Using VASP 6.6.1 and rev-vdW-DF2, we search for the strain along [001] under uniaxial stress at which AlRu (CsCl type) reaches a density of 8.017 g/cm³ within 0.005 g/cm³. Calculations are available only at the following settings: -3.6, -2.4, -1.2 and 0 %.

We begin at 0 % and obtain 7.950 g/cm³. Physics tells us that stretching a crystal usually lowers its density. With the current value too low, the search moves to -2.4 %, which gives 8.020 g/cm³. With this result inside the tolerance, the search ends after two runs. For exactly 8.017 g/cm³, interpolation between the runs gives about -2.30 %.